## Minimum direct gap across crystals of space group Pm and the search for a target value

Which of these 9 crystals of space group Pm has a minimum direct gap of 1.2 eV, within 0.1 eV? To find out, I calculate the minimum direct gap for one candidate at a time with PBE0@PBE in GPAW. Before these calculations, the structures had been relaxed with rev-vdW-DF2.

We already know the mean atomic mass of all the candidates. They are listed here:

```
candidate   mean atomic mass (u)
WSiP2O8                    33.49
Ge8Se7S                    72.87
WSiAs2O8                   40.81
Ge7SnSe6S2                 72.82
WMoSeS3                    75.82
WSiBi2O8                   63.16
Pb4TeSeS2                 137.44
WSiSb2O8                   48.62
GePbSeS                    97.72
```

Among crystals of space group Pm, a higher mean atomic mass has mostly gone with a smaller minimum direct gap in earlier results. That helped decide which candidate to try.

I started with WSiP2O8, which gave 3.2 eV. Since the result is above the target, I moved to a higher mean atomic mass and took WMoSeS3 (75.82 u), which gave 2.7 eV. That is too high, so the next candidate has a higher mean atomic mass: GePbSeS, with 97.72 u. It gave 1.2 eV. Since that is close enough to 1.2 eV, this crystal is the one the search was meant to find, and the search ends after three runs.